PBE calculations in VASP are used to identify, among 12 crystals that contain aluminium, a crystal whose maximum zone-centre phonon frequency without LO shift equals 314.24 cm⁻¹ within 20.00 cm⁻¹. One candidate is calculated at a time. Earlier calculations provide the volume per atom of every candidate, and these values are collected below.

| candidate | structure | volume per atom (Å³) |
|---|---|---|
| Al4InSb5 | R3m | 31.41 |
| ScAlMgO4 | R3m | 11.05 |
| Al3NiPt | P3m1 | 15.14 |
| AlNi2Sb | P4mm | 15.01 |
| Al3BAs2P2 | Pmm2 | 19.68 |
| Al2InN3 | P-3m1 | 9.94 |
| AlBi3N4 | P-43m | 18.17 |
| AlCu3 | P4/mmm | 12.56 |
| AlGa2In3Sb6 | P31m | 33.25 |
| Al4GaSb2As3 | R3m | 26.10 |
| Al2BN3 | Immm | 7.52 |
| Al2O3 | R-3c | 8.76 |

For crystals that contain aluminium, it is known from earlier results that the maximum zone-centre phonon frequency without LO shift is mostly lower where the volume per atom is larger. This relation is applied when candidates are chosen.

1. Al2BN3 is calculated first and gives 788.76 cm⁻¹.
2. As the result is too high, Al4GaSb2As3 is calculated next, its volume per atom of 26.10 Å³ being larger. It yields 358.89 cm⁻¹.
3. The result lies above the target, and the next candidate is therefore Al4InSb5, whose volume per atom is larger at 31.41 Å³. A value of 315.07 cm⁻¹ is obtained.

The target of 314.24 cm⁻¹ is thus met by this crystal, and no further candidates were examined.